**Screening of crystals of space group P-43m that contain selenium by shear modulus**

A search was made among 16 crystals of space group P-43m that contain selenium for a shear modulus of 17.67 GPa, within 1.00 GPa, with each candidate calculated in turn using PET-OMAD-S in UPET 0.3.1.

Earlier calculations had already provided the mean nearest-neighbour distance for each candidate, as shown below.

| candidate | mean nearest-neighbour distance (Å) |
|---|---|
| NbAu3Se4 | 2.52 |
| Zn4SeO3 | 2.06 |
| MgZn3Se4 | 2.46 |
| K7NaSe4 | 3.23 |
| Zn4SeS3 | 2.34 |
| Cd3HgSe4 | 2.64 |
| Cs4TiSe4 | 2.92 |
| MgBe3Se4 | 2.29 |
| KNa7Se4 | 2.96 |
| Be4SeS3 | 2.12 |
| Mg3BeSe4 | 2.38 |
| Cu3AsSe4 | 2.37 |
| Hg4SeS3 | 2.56 |
| Cd4TeSe3 | 2.66 |
| Mg3ZnSe4 | 2.50 |
| NbCu3Se4 | 2.43 |

The choice of candidates was guided by earlier results for crystals of space group P-43m that contain selenium, in which the shear modulus was mostly lower where the mean nearest-neighbour distance was larger.

The first candidate was Zn4SeO3, whose shear modulus came out as 27.56 GPa. To lower the result, a candidate with a larger mean nearest-neighbour distance was selected, namely MgBe3Se4 (2.29 Å). It gave 34.84 GPa. The outcome for MgBe3Se4 did not follow the rule of thumb, showing that the mean nearest-neighbour distance was only a partial guide, and the search continued. As the value exceeded the target, the next candidate was Cd4TeSe3, whose mean nearest-neighbour distance was larger at 2.66 Å. The result was 14.20 GPa. Being too low, the result led to the choice of Hg4SeS3, a crystal with a smaller mean nearest-neighbour distance of 2.56 Å, which yielded 13.83 GPa. The result for Hg4SeS3 moved away from the target, contrary to the rule of thumb, which showed that the mean nearest-neighbour distance was not the only factor. To raise the result, a candidate with a smaller mean nearest-neighbour distance was selected, namely MgZn3Se4 (2.46 Å). It gave 23.49 GPa. A straight line through the last two results put the target at a mean nearest-neighbour distance of about 2.52 Å. Of the candidates left, NbAu3Se4 came nearest, at 2.52 Å, and it gave 18.09 GPa. The crystal was therefore the one sought, and the search concluded.